### Screening crystals of two elements by longitudinal speed of sound

For 9 crystals of two elements, PW91 calculations in SIESTA determine the longitudinal speed of sound one crystal at a time until one matches 5.987 km/s within 0.100 km/s.

The following table lists the mean nearest-neighbour distance for each candidate, taken from earlier calculations.

| candidate | structure | mean nearest-neighbour distance (Å) |
|---|---|---|
| HfN | rock salt | 2.2736 |
| ZrCu | CsCl type | 2.8201 |
| ZrN | rock salt | 2.3032 |
| TiN | rock salt | 2.1286 |
| NbH2 | fluorite | 1.9751 |
| CdO | rock salt | 2.3856 |
| Ge5C3 | P-43m | 2.1190 |
| HfO2 | I4_1/amd | 2.0708 |
| PdIr | P4/mmm | 2.7467 |

For crystals of two elements, earlier results link a larger mean nearest-neighbour distance to a lower longitudinal speed of sound in most cases, and the choice of the next candidate follows this trend. We start with ZrCu, whose longitudinal speed of sound comes out as 4.750 km/s. That is too low, so the next candidate has a smaller mean nearest-neighbour distance: PdIr, at 2.7467 Å. It gives 4.855 km/s. Too low, so we choose CdO, whose mean nearest-neighbour distance is smaller at 2.3856 Å. Its result is 5.093 km/s. Since the value is too low, we move to a smaller mean nearest-neighbour distance and calculate HfN (2.2736 Å), which yields 5.974 km/s. This is the crystal the search looks for, so the search stops.